**Target mean nearest-neighbour distance for Ba2CaHf3O9 (Amm2): search over the strain along [100] under uniaxial stress**

We search for the strain along [100] under uniaxial stress that brings the mean nearest-neighbour distance of Ba2CaHf3O9 (Amm2) to 2.1673 Å ± 0.0020 Å. All runs use PET-OMAD-S in UPET 0.3.1. Runs are possible only at -2.4, -1.2, 0, +1.2 and +2.4 %.

At 0 %, the first run gives 2.1721 Å. So far the value is too high. We know that stretching a crystal usually moves its atoms apart. The search therefore moves to -2.4 % and obtains 2.1540 Å. A linear estimate from the last two runs puts the target near -0.6 %. We run at -1.2 %, the closest setting, and get 2.1643 Å. The results for -1.2 % and 0 % lie on either side of 2.1673 Å. The two settings are neighbours, and both results miss the tolerance. -1.2 % is the closest, with 2.1643 Å. A straight line between the results reaches the target at roughly -0.7 %.